For CdTe (zinc blende), the strain along [001] under uniaxial stress that gives a volume per atom of 34.23 Å³, within 0.01 Å³, is sought with PET-OMAD-S calculations in UPET 0.3.1. Available settings for runs: -1, -0.5, 0, +0.5 and +1 %, and none in between.

A first calculation at 0 % yields 34.27 Å³. It is known that stretching a crystal usually gives it more volume. With the current value too high, the next setting is −0.5 %, giving 34.24 Å³. The result lies within tolerance, and the search is complete after two runs.